Using FLEUR with PBEsol, I determine at which biaxial strain in the (001) plane the net spin moment per atom of FeNi (P4/mmm) is 1.529 μB, to within 0.005 μB. The set of settings I can compute is fixed to -2, -1, 0, +1 and +2 %, and no other setting can be checked.

At 0 %, the first calculation yields 1.593 μB. Too high so far. Since a single point does not tell me the direction, I run at −2 % as well and obtain 1.526 μB.

This is close enough to 1.529 μB, so no further run is needed. An interpolation between the runs puts exactly 1.529 μB at roughly −1.91 %.